# Biaxial strain in the (0001) plane and the in-plane stress of Hf5CN4 (R-3m)

Target: an in-plane stress of -4.31 GPa ± 0.60 GPa for Hf5CN4 (R-3m). Setting varied: biaxial strain in the (0001) plane. Method: SevenNet-0 in SevenNet 0.13.0. Runs are available only at -1.5, -0.75, +0.75 and +1.5 %.

A first calculation at -1.5 % yields -5.56 GPa. The current value is too low, and more stretching needs more tensile stress. This points to +0.75 % as the next setting. It gives 2.68 GPa. The target falls between -1.5 % and +0.75 %. A run at -0.75 % gives -2.71 GPa. The target of -4.31 GPa lies between the results for the neighbouring settings -1.5 % and -0.75 %, but neither is within the tolerance. The closest is -1.5 %, with -5.56 GPa. A straight line between the two results reaches the target at about -1.17 %.